## Search over biaxial strain in the (0001) plane for a wanted mean nearest-neighbour distance of MgZn4SeS4 (R3m)

Which biaxial strain in the (0001) plane gives MgZn4SeS4 (R3m) a mean nearest-neighbour distance of 2.350 Å within 0.001 Å? Runs with PBEsol in SIESTA 5.4.2 answer this. Runs are possible only at -1.2, 0, +1.2 and +2.4 %.

Starting at 0 %, the result is 2.358 Å. As stretching a crystal usually moves its atoms apart, a value that is too high points to -1.2 %. That run gives 2.350 Å. The search is complete after two runs, as this result lies within tolerance.